The task is to find, among 11 films that contain selenium, a crystal whose electron affinity lies within 0.05 eV of 3.31 eV. Candidates are calculated one after the other with PBE+D3(BJ) in SIESTA 5.4.2. The calculations start from structures that had been relaxed beforehand with PBEsol. For each candidate, the band gap is already known from earlier calculations and is given below.

```json
[
  {"candidate": "Mg3TeSeS(100)", "crystal structure": "Imm2", "film": "6.4 Å", "band gap (eV)": 2.24},
  {"candidate": "KNaSe(110)", "crystal structure": "half-Heusler", "film": "5.2 Å", "band gap (eV)": 2.36},
  {"candidate": "ZnCdHg4Se6(010)", "crystal structure": "Cm", "film": "12.8 Å", "band gap (eV)": 0.79},
  {"candidate": "BaSeS3(001)", "crystal structure": "P2_1/m", "film": "13.6 Å", "band gap (eV)": 1.02},
  {"candidate": "CdSe(10-10)", "crystal structure": "wurtzite", "film": "11.2 Å", "band gap (eV)": 1.39},
  {"candidate": "CdHg4Te4Se(11-20)", "crystal structure": "R3m", "film": "6.8 Å", "band gap (eV)": 1.24},
  {"candidate": "MgCd4Se5(100)", "crystal structure": "I-4m2", "film": "8.6 Å", "band gap (eV)": 1.79},
  {"candidate": "Mg3ZnSe4(11-20)", "crystal structure": "R-3m", "film": "3.8 Å", "band gap (eV)": 3.04},
  {"candidate": "Bi2SeO2(101)", "crystal structure": "I4/mmm", "film": "3.7 Å", "band gap (eV)": 1.64},
  {"candidate": "MgCdSe2(110)", "crystal structure": "I-42d", "film": "8.5 Å", "band gap (eV)": 2.27},
  {"candidate": "MgZnSeS(11-20)", "crystal structure": "R3m", "film": "8.0 Å", "band gap (eV)": 2.75}
]
```

Since earlier results for films that contain selenium show that those with a larger band gap mostly have a smaller electron affinity, the band gap of each candidate offered a guide to where its electron affinity would lie.

Starting with Mg3ZnSe4(11-20), the calculation gives 3.18 eV. The result lies below the target. The next candidate therefore has a smaller band gap: MgZnSeS(11-20), at 2.75 eV, which gives 3.29 eV. The target of 3.31 eV is met by MgZnSeS(11-20), with 3.29 eV, after two runs.